# Finding the biaxial strain in the (0001) plane that gives W2Mo2SeS7 (P3m1) a chosen mean nearest-neighbour distance

I want to find the biaxial strain in the (0001) plane at which W2Mo2SeS7 (P3m1) has a mean nearest-neighbour distance of 2.402 Å, within 0.001 Å. For this I use PBE+D3(BJ) in GPAW. Runs are possible at -2, -1, 0, +1 and +2 %, and at no other settings.

The first run, at 0 %, gives 2.415 Å. So far the result is too high, and I know that stretching a crystal usually moves its atoms apart. That points me to -1 %. It gives 2.408 Å. A straight line through the last two runs reaches the target at about -1.9 %. The nearest setting available is -2 %, which gives 2.402 Å. This is near enough to 2.402 Å, and the search is finished.